### Finding the biaxial strain in the (001) plane at which CaMgSi2O6 (C2/c) has a given volume per atom

The task is to find the biaxial strain in the (001) plane at which CaMgSi2O6 (C2/c) has a volume per atom of 10.86 Å³. A deviation of 0.03 Å³ is allowed. Each run is a calculation with PBEsol, done in VASP. Calculations are available only at -2, -1, 0, +1 and +2 %.

At 0 %, the first calculation gives 11.01 Å³. The value so far is too high. We know that stretching a crystal usually gives it more volume. So the next setting is -2 %, on the side this points to. It gives 10.67 Å³. By a linear estimate, the target is reached at about -0.9 %. We take -1 %, the nearest setting. The run gives 10.84 Å³. This value is close enough to the target of 10.86 Å³. The search stops here.